Picking out one of the crystals that contain indium by its estimated Vickers hardness

Here we have 12 crystals that contain indium, and we want the one whose estimated Vickers hardness is 7.6 GPa, within 0.1 GPa. We'll compute estimated Vickers hardness candidate by candidate with PET-OMAD-S in UPET 0.3.1.

Here is the mean nearest-neighbour distance of each candidate, from earlier calculations:

```
candidate	structure	mean nearest-neighbour distance (Å)
AlIn3As4	P-43m	2.5380
AlGa2InP4	I-42m	2.3842
GaInBSb3	P3m1	2.4897
Ga3In2Sb2As3	Imm2	2.5671
In3SbAs2	Imm2	2.6661
In3SbP2	P3m1	2.5870
Al2GaIn2Sb5	Cm	2.6881
AlGaIn4As5P	Cm	2.5237
AlIn2AsP2	I-4m2	2.4841
In5Sb2As3	I-4m2	2.7000
In2B3As5	Imm2	2.2055
AlIn2Sb3	P3m1	2.7395
```

Looking at earlier results for crystals that contain indium, we see that a larger mean nearest-neighbour distance usually comes with a lower estimated Vickers hardness. That tells us where to look.

1. We start with AlIn2Sb3, and its estimated Vickers hardness comes out at 3.6 GPa.
2. Since the result is below the target, we pick In2B3As5 with its smaller mean nearest-neighbour distance of 2.2055 Å. That gives 7.6 GPa.

This crystal fits, and the search ends after two runs.